At what biaxial strain in the (0001) plane does ZnSe (wurtzite) reach a volume per atom of 23.40 Å³, to within 0.05 Å³? Calculations with Stillinger-Weber in LAMMPS can settle this. The choice is limited to 0, +1, +2 and +3 %, so any answer has to be one of those.

At +3 % the result is 23.56 Å³.

The value so far is too high. Since stretching a crystal usually gives it more volume, the next setting to try is +2 %, and that gives 23.30 Å³.

So the search finishes without a setting that works. The target 23.40 Å³ lies between the values for the adjacent settings +2 % and +3 %, and neither is within tolerance. +2 % is the nearer of the two at 23.30 Å³. Drawing a straight line between them gives an estimate of about +2.4 %.